**Crystals of three elements with a chosen longitudinal speed of sound**

Question: which of 8 crystals of three elements has a longitudinal speed of sound of 4.431 km/s, within 0.100 km/s? The longitudinal speed of sound is calculated with SevenNet-l3i5 in SevenNet, one candidate at a time. From earlier calculations, the mean nearest-neighbour distance is known for every candidate. It is listed below.

```json
[
  {"candidate": "Sn2SeO3", "structure": "R-3m", "mean nearest-neighbour distance (Å)": 2.216},
  {"candidate": "Cs4AgF5", "structure": "C2/m", "mean nearest-neighbour distance (Å)": 2.598},
  {"candidate": "ThPt2Si2", "structure": "Fmmm", "mean nearest-neighbour distance (Å)": 2.600},
  {"candidate": "LaNiPt4", "structure": "Cmmm", "mean nearest-neighbour distance (Å)": 2.711},
  {"candidate": "Mn2GaB2", "structure": "Cmmm", "mean nearest-neighbour distance (Å)": 2.022},
  {"candidate": "Hf3Ti5N8", "structure": "P4mm", "mean nearest-neighbour distance (Å)": 2.119},
  {"candidate": "NiRuSi2", "structure": "P2_1", "mean nearest-neighbour distance (Å)": 2.387},
  {"candidate": "ZrSnO3", "structure": "R3m", "mean nearest-neighbour distance (Å)": 2.095}
]
```

In crystals of three elements, the longitudinal speed of sound is mostly lower where the mean nearest-neighbour distance is larger. Earlier results show this, and we use it to choose.

1. ZrSnO3 is calculated first. It gives 5.400 km/s.
2. The last result is too high. So a crystal with a larger mean nearest-neighbour distance is next: Sn2SeO3, with 2.216 Å. It gives 4.418 km/s.

The result is within the tolerance. The search ends with this crystal.